The goal is a mean nearest-neighbour distance of 2.952 Å, within 0.020 Å. We test 13 crystals that contain tellurium one by one, using LDA in CP2K.

The known mean atomic masses of the candidates are as follows.

```
candidate         mean atomic mass (u)
Zn5CdTe6 (P31m)                 100.41
GaIn3Te3S (P1)                  103.63
Mg3Te2Se (P3m1)                  67.85
K2Te (P6_3/mmc)                  68.60
Zn3Te2Se (C2/m)                  88.39
HgTe (rock salt)                164.09
MgZnTe2 (P3m1)                   86.22
Ga2TeSe (P6_3mc)                 86.50
Al2TeSe (P6_3mc)                 65.13
InTe (Pnnm)                     121.21
SnPbTeSe (Pmm2)                 133.12
MgZnCd2Te4 (Pm)                 103.11
Bi5SbTe6 (P3m1)                 161.02
```

For crystals that contain tellurium, mean atomic mass and mean nearest-neighbour distance mostly rise together in earlier results. A higher mean atomic mass therefore suggests a larger mean nearest-neighbour distance. For Bi5SbTe6, the first candidate, the mean nearest-neighbour distance is 3.066 Å. Too high, so a crystal with a lower mean atomic mass is tried: SnPbTeSe, at 133.12 u, which gives 2.950 Å. The result is close enough to 2.952 Å, so this is the crystal looked for.